Task: find which of 9 crystals with the rock-salt structure had a band gap of 6.882 eV, within 0.300 eV. The band gap was calculated with B3PW91 in PySCF, one candidate at a time. Before these runs, the structures had been relaxed using PBEsol. The mean atomic mass of each candidate was already known:

```json
[
  {"candidate": "YN", "mean atomic mass (u)": 51},
  {"candidate": "PbSe", "mean atomic mass (u)": 143},
  {"candidate": "PbS", "mean atomic mass (u)": 120},
  {"candidate": "KF", "mean atomic mass (u)": 29},
  {"candidate": "KI", "mean atomic mass (u)": 83},
  {"candidate": "CsF", "mean atomic mass (u)": 76},
  {"candidate": "KBr", "mean atomic mass (u)": 60},
  {"candidate": "PbTe", "mean atomic mass (u)": 167},
  {"candidate": "KCl", "mean atomic mass (u)": 37}
]
```

Among crystals with the rock-salt structure, a higher mean atomic mass had mostly gone with a smaller band gap in earlier results. The search was steered by this.

A first calculation on KBr gave a band gap of 6.188 eV. The last result was below the target. Next was KCl, chosen for its lower mean atomic mass of 37 u, and it gave 7.038 eV. The value fell within the tolerance, so the search ended with this crystal.